At which strain along [100] under uniaxial stress does the uniaxial stress of WSiGe (Cmcm) reach -7.168 GPa, within 0.700 GPa? We answer this with calculations using SCAN in GPAW. Runs are available at -1.6, -0.8, +0.8 and +1.6 % and at no other settings.

The first run, at +0.8 %, gives 3.368 GPa. A value that is too high can be corrected with some basic physics: more stretching needs more tensile stress. So we move to -0.8 %. This gives -3.544 GPa. A straight line through the last two runs reaches the target at about -1.64 %. The nearest available setting is -1.6 %, which gives -7.288 GPa. This lies within the tolerance, so we are done.